## Finding the share of Sb replaced by P at which KMgSb (P4/nmm) reaches a target lattice parameter c

Problem: for KMgSb (P4/nmm), which share of Sb replaced by P brings the lattice parameter c to 7.75 Å within 0.03 Å? Each trial is a PBEsol calculation in VASP 6.6.1. The search is restricted to 0, 25, 50, 75 and 100 %, since no other settings can be run.

At 0 %, the first run gives 8.22 Å. Too high already at the end setting: this leaves only the settings on one side. Trying 25 % next gives 8.09 Å. Drawing a straight line through the last two points puts the target near 90 %. We run the nearest setting, 100 %, and get 7.53 Å. A linear estimate gives about 71 %. The nearest setting that can be run is 75 %. It gives 7.75 Å. This is within the tolerance, and the search stops here, after four runs.